### Search over biaxial strain in the (001) plane for a given density of HoGa3Cd2Co (P-4m2)

The question addressed here is at which biaxial strain in the (001) plane the density of HoGa3Cd2Co (P-4m2) comes to 8.27 g/cm³, allowing a deviation of 0.02 g/cm³. Calculations with MACE-MPA-0, run in MACE 0.3.16, are used to answer it. The settings available for runs are -3, -1.5, 0, +1.5 and +3 %, and each run uses exactly one of them.

The initial run is made at 0 % and gives 8.01 g/cm³. The value so far was too low, and since stretching a crystal usually lowers its density, the search moved to -3 %, which gave 8.26 g/cm³. As this lies within the tolerance of the target, the search ended at this point.